Crystals that contain lead screened for a given formation energy

This page records a search among 8 crystals that contain lead for a formation energy of -0.650 eV/atom, within 0.100 eV/atom. Each candidate is calculated in turn with r2SCAN in GPAW. The table below gives the known mean atomic mass of every candidate.

```json
[
  {"candidate": "Pb6SeS5", "structure": "C2/m", "mean atomic mass (u)": 123.5},
  {"candidate": "Ag2Pb", "structure": "antifluorite", "mean atomic mass (u)": 141.0},
  {"candidate": "Ba2TiPbO6", "structure": "Amm2", "mean atomic mass (u)": 62.6},
  {"candidate": "ZnPbSe2", "structure": "P-4m2", "mean atomic mass (u)": 107.6},
  {"candidate": "TlPbBr3", "structure": "cubic perovskite", "mean atomic mass (u)": 130.3},
  {"candidate": "Sr2HfPbO6", "structure": "C2/m", "mean atomic mass (u)": 65.7},
  {"candidate": "GePb7", "structure": "P-43m", "mean atomic mass (u)": 190.4},
  {"candidate": "BaPbO3", "structure": "cubic perovskite", "mean atomic mass (u)": 78.5}
]
```

For crystals that contain lead, earlier results indicate that the formation energy is mostly higher when the mean atomic mass is higher. This trend was applied when selecting candidates.

1. GePb7 is calculated first, and its formation energy comes out as 0.175 eV/atom.
2. The value lies above the target, and a candidate with a lower mean atomic mass is taken: Ag2Pb (141.0 u), which gives 0.274 eV/atom.
3. The rule of thumb is not followed by Ag2Pb, whose result lies further from the target. Other factors than the mean atomic mass must play a part, and the search is continued. Since the value is too high, a lower mean atomic mass is looked for. Pb6SeS5 (123.5 u) is chosen and gives -0.680 eV/atom.

The search is complete at this point. The crystal sought is this one, found after three runs.